### Which biaxial strain in the (001) plane gives ZrTiPb2O6 (P4mm) the minimum direct gap we want?

The task is to find the biaxial strain in the (001) plane at which ZrTiPb2O6 (P4mm) has a minimum direct gap of 1.989 eV, within 0.010 eV. I use PBE in CP2K 2026.2 for the calculations. All calculations start from structures relaxed with another method, PBEsol. Runs are available at -0.8, 0, +0.8 and +1.6 % and at no other setting.

At +1.6 %, the first result is 1.823 eV. Because the first setting was already the last one available in its direction, a value that is too low leaves me with one side to search. I pick +0.8 % and obtain 1.892 eV. A straight line through the last two runs reaches the target at about -0.32 %. The nearest setting available is 0 %, and it gives 1.983 eV. The result lies within the tolerance, so I am done after three runs.